### Which of the crystals of the Cu3Au type has the wanted lattice parameter a

One candidate at a time, SevenNet-l3i5 calculations in SevenNet give the lattice parameter a of 14 crystals of the Cu3Au type, until one reaches 3.78 Å within 0.02 Å.

Each candidate's mean atomic mass is already available, as listed here.

```
candidate  mean atomic mass (u)
Ni3Ge                     62.18
MnCu3                     61.39
CuAu3                    163.61
ZrNi3                     66.83
MnAg3                     94.64
AgPt3                    173.28
MnNi3                     57.75
Al3Co                     34.97
Pd3Ge                     97.97
VPt3                     159.05
VPd3                      92.55
InPt3                    175.01
MnAu3                    161.46
Pd3Rh                    105.54
```

Among crystals of the Cu3Au type, a higher mean atomic mass has mostly gone with a larger lattice parameter a in earlier results, and the search uses this.

The calculation for MnAu3, the first candidate, gives 4.07 Å. To lower the result, we choose VPd3, whose mean atomic mass of 92.55 u is lower. The calculation gives 3.91 Å. The last two results, joined by a straight line, reach the target at a mean atomic mass of about 36.56 u. Next comes Al3Co, the closest left at 34.97 u, which gives 3.79 Å. Its value matches the target of 3.78 Å within the tolerance, so this is the crystal the search looked for.